Calculations with PBEsol in VASP 6.6.1 are used to find the biaxial strain in the (100) plane that brings the volume per atom of CsNbWO6 (Imma) to 16.021 Å³, within 0.060 Å³. Calculations are available only at the following settings: 0, +1.5, +3 and +4.5 %.

The run at +4.5 % comes first and gives 16.756 Å³. The value so far is too high. Since stretching a crystal usually gives it more volume, the next run uses +1.5 %, which gives 15.987 Å³. With this value inside the tolerance, the search is complete after two runs.